To find a crystal with a maximum zone-centre phonon frequency without LO shift of 829.58 cm⁻¹ (tolerance 20.00 cm⁻¹) among 9 crystals that contain niobium, we calculated candidates individually with PET-MAD-S 1.6 in UPET 0.3.1. Values of the mean nearest-neighbour distance from earlier calculations are available for all candidates and are collected in the table below.

```
candidate  structure  mean nearest-neighbour distance (Å)
TaNbC2        P4/mmm                                 2.24
Ta2Nb3CN4         Cm                                 2.21
NbIrRu2       P4/mmm                                 2.74
NbZn          P4/mmm                                 2.81
Zr2TiNbN4      P-6m2                                 2.21
TiNb2MoN4      P-6m2                                 2.16
NbSbSe4         Cmmm                                 2.61
NbWCO           Pmma                                 2.12
HfNbGa6         C2/m                                 2.69
```

Guided by earlier results for crystals that contain niobium, candidates were chosen on the basis that a larger mean nearest-neighbour distance mostly goes with a lower maximum zone-centre phonon frequency without LO shift among them.

Starting with HfNbGa6, we obtain a maximum zone-centre phonon frequency without LO shift of 238.83 cm⁻¹.

The result falls short of the target. Moving to a smaller mean nearest-neighbour distance, we calculated NbWCO (2.12 Å) and obtained 841.06 cm⁻¹.

No other candidates were needed, because this crystal meets the target of 829.58 cm⁻¹ within the tolerance.